How the pressure must be set to reach the wanted density of states near the Fermi level in Cu3SbS4 (I-42m)

The density of states near the Fermi level of Cu3SbS4 (I-42m) is to be brought to 0.078 states/eV per atom, within 0.004 states/eV per atom, by choosing the pressure. Each run is an r2SCAN calculation in the unnamed code. We may carry out runs at 0, 4, 8 and 12 GPa and at no intermediate or additional settings.

The first run, at 0 GPa, gives 0.145 states/eV per atom. The first run, at the outermost setting, gave a value that is too high. With that, the search can only move in one direction. Next comes 8 GPa, with a result of 0.076 states/eV per atom. This is within the tolerance of the target, so the search ends here.